There are 13 crystals that contain antimony to choose from, and the aim is an elastic constant C33 of 128 GPa, within 8 GPa. Each candidate's elastic constant C33 is computed separately at the PET-OMAD-S level in UPET.

For each candidate the volume per atom has been computed before, and the results are set out here.

| candidate | volume per atom (Å³) |
|---|---|
| GaB2SbAs2 (I-4m2) | 17.8 |
| Li2NbSbO6 (R-3) | 10.5 |
| BaSrHgSb2 (P3m1) | 34.3 |
| AlSbPN (R3m) | 16.4 |
| AlGaSbAs (R3m) | 25.6 |
| Ca2SbI (R-3m) | 33.3 |
| PbSb2O6 (P-31m) | 14.7 |
| Al2GaSb2As (I-4m2) | 26.7 |
| AlIn3Sb3P (P3m1) | 30.7 |
| Al3Ga2SbAs4 (R3m) | 24.0 |
| Ga7Sb3AsP3 (R3) | 23.7 |
| B5SbAs2P2 (R3m) | 13.6 |
| GaIn3Sb4 (P3m1) | 33.1 |

Earlier results for crystals that contain antimony show that those with a larger volume per atom mostly have a lower elastic constant C33, and this guides the choice of candidate. The calculation for AlIn3Sb3P, the first candidate, yields 94 GPa. To raise the result, a candidate with a smaller volume per atom is needed, and Al2GaSb2As (26.7 Å³) is calculated next, giving 80 GPa. Against expectation, Al2GaSb2As lies further from the target than before, which shows that the volume per atom alone does not decide the outcome. We proceed with the search. As the result falls short of the target, the next candidate should have a smaller volume per atom. Ga7Sb3AsP3, with 23.7 Å³, yields 126 GPa. As the value lies within the tolerance of the target, this crystal is the one sought, found after three runs.